Share of O replaced by Te as a control on the density of Li2O (antifluorite)

We search for the share of O replaced by Te that brings the density of Li2O (antifluorite) to 2.05 g/cm³ within 0.07 g/cm³, using r2SCAN in VASP. Runs are available at 0, 25, 75 and 100 % and at no other setting.

The first run, at 75 %, gives 3.37 g/cm³.

The value lies above the target. With only one run, the direction is unclear, so a second run at 0 % follows and gives 2.06 g/cm³.

The result lies within the tolerance, which ends the search after two runs.